Here we look for the biaxial strain in the (001) plane at which the density of CdHgS2 (P-4m2) equals 5.94 g/cm³, within 0.01 g/cm³, based on PBE calculations in GPAW 26.7.0. Runs are available only at the following settings: -2.25, -1.5, -0.75 and 0 %.

At −1.5 %, the starting point, the result is 5.97 g/cm³.

So far the result is too high. It is known that stretching a crystal usually lowers its density, which points the search toward −0.75 %. That run gives 5.94 g/cm³. This result is close enough to the target of 5.94 g/cm³, and the search stops after two runs.